A target minimum direct gap among crystals of space group P2_1/c

Which of 10 crystals of space group P2_1/c has a minimum direct gap of 3.0 eV, within 0.1 eV? The minimum direct gap is calculated for one candidate at a time, with LDA in VASP.

The table lists the candidates with their volume per atom. The values come from earlier calculations.

```json
[
  {"candidate": "Ba3Sn2As4", "volume per atom (Å³)": 31.546},
  {"candidate": "SiS2O6", "volume per atom (Å³)": 11.708},
  {"candidate": "WO3", "volume per atom (Å³)": 13.041},
  {"candidate": "FeAsS", "volume per atom (Å³)": 13.648},
  {"candidate": "BaLa2HfO6", "volume per atom (Å³)": 15.604},
  {"candidate": "HfS2", "volume per atom (Å³)": 18.950},
  {"candidate": "SrSnS2", "volume per atom (Å³)": 24.561},
  {"candidate": "LaTaO4", "volume per atom (Å³)": 13.127},
  {"candidate": "HfSe2", "volume per atom (Å³)": 21.732},
  {"candidate": "ZrO2", "volume per atom (Å³)": 11.383}
]
```

For crystals of space group P2_1/c, earlier results link a larger volume per atom with a smaller minimum direct gap in most cases. The choice of the next candidate followed this rule.

The first calculation, for SiS2O6, gives 5.2 eV. This lies above the target. A larger volume per atom is needed. HfSe2 has 21.732 Å³ and gives 0.7 eV. A straight line through the two latest results points to a volume per atom near 16.609 Å³. BaLa2HfO6 has a volume per atom of 15.604 Å³, the closest among those left. The result is 3.7 eV. A straight line through the last two results puts the target at a volume per atom of about 17.034 Å³. Of the remaining candidates, HfS2 comes nearest, with 18.950 Å³. It gives 1.0 eV. Of the values computed in four runs, the one for BaLa2HfO6 (3.7 eV) came closest. By those results and the search rule, the wanted crystal should have a volume per atom between 15.604 Å³ and 18.950 Å³. No untried candidate falls there, so the search ends without a result.